## Selecting from crystals of two elements by density

Among 13 crystals of two elements, which reaches a density of 6.3 g/cm³ to within 0.3 g/cm³? Calculations with the unnamed code at the r2SCAN level, one crystal at a time, decide it.

Known values of the mean atomic mass for the candidates:

\begin{tabular}{lrr}
\hline
candidate & structure & mean atomic mass (u) \\
\hline
MgH2 & Pa-3 & 9 \\
ZnSe & P6\_3mc & 72 \\
AgBr & rock salt & 94 \\
MoO2 & fluorite & 43 \\
NbCu & NiAs type & 78 \\
CaCd2 & P6\_3/mmc & 88 \\
GeSn & I-4m2 & 96 \\
IrW & Pmma & 188 \\
NiSb3 & Im-3 & 106 \\
LaB2 & I4/mmm & 54 \\
Li3In2 & R-3m & 50 \\
Fe3As & Cu3Au type & 61 \\
HfMo & CsCl type & 137 \\
\hline
\end{tabular}

Earlier results for crystals of two elements show that those with a higher mean atomic mass mostly have a higher density, which guides the choice.

We start with GeSn, which gives 6.9 g/cm³.

Above the target, hence CaCd2 next, whose mean atomic mass of 88 u is lower. Result: 5.9 g/cm³.

Too low. Next is AgBr, with the higher mean atomic mass of 94 u, giving 6.4 g/cm³.

That matches 6.3 g/cm³ within tolerance, and this crystal is the one looked for, found after three runs.